The task: find one of 16 films that contain phosphorus whose electron affinity is 4.02 eV, within 0.07 eV. We calculate candidates one by one with r2SCAN in VASP.

The table below shows the band gap for each candidate, taken from earlier calculations.

| candidate | crystal structure | film | band gap (eV) |
|---|---|---|---|
| Ga2InAs2P(100) | Imm2 | 6.1 Å | 0.713 |
| AlB3P2N2(010) | Cm | 4.6 Å | 0.704 |
| TaNbAsP(010) | Imm2 | 3.4 Å | 0.169 |
| CdPbAsP(010) | Cc | 4.3 Å | 1.023 |
| In3SbAsP(010) | Cm | 4.4 Å | 1.771 |
| Ga6Sb2AsP3(100) | C2 | 6.1 Å | 0.694 |
| Al3GaP2N2(11-20) | P3m1 | 3.5 Å | 3.041 |
| Cd2PCl(11-20) | P3m1 | 8.6 Å | 1.175 |
| Al2In2P3N(11-20) | P3m1 | 9.6 Å | 1.125 |
| Ga6As5P(010) | Cm | 11.9 Å | 1.222 |
| Ga2InP3(110) | Cmc2_1 | 3.9 Å | 2.483 |
| Cd2PI(11-20) | P3m1 | 8.7 Å | 1.680 |
| Cs4CdAsP(11-20) | R3m | 15.5 Å | 0.697 |
| In3AsP2(11-20) | P3m1 | 6.3 Å | 0.867 |
| AlGa2AsP2(11-20) | P3m1 | 7.9 Å | 1.503 |
| MgGeP2(010) | Pna2_1 | 16.3 Å | 1.630 |

The choice follows a trend from earlier results for films that contain phosphorus: a larger band gap mostly comes with a smaller electron affinity.

1. Ga2InP3(110) goes first. It gives 3.43 eV.
2. Too low. In3SbAsP(010) has a smaller band gap, 1.771 eV. Its result is 3.52 eV.
3. This is too low. So we pick a crystal with a smaller band gap: Ga6As5P(010), with 1.222 eV. It gives 3.98 eV.

So this crystal is the one we want. The search ends.